The aim is to find the biaxial strain in the (001) plane at which the density of Rb2PbO3 (Cmc2_1) reaches 5.84 g/cm³, within 0.01 g/cm³. Calculations with PET-MAD-S 1.6 in UPET are used to answer this. Only the settings -3, -2, -1 and 0 % were available for the runs.

We start at 0 %, where the calculation yields 5.75 g/cm³.

At this point the result is too low. It is known that stretching a crystal usually lowers its density. This points the search toward -1 %, where the value is 5.84 g/cm³. That value is close enough to the target of 5.84 g/cm³, and no further runs are needed.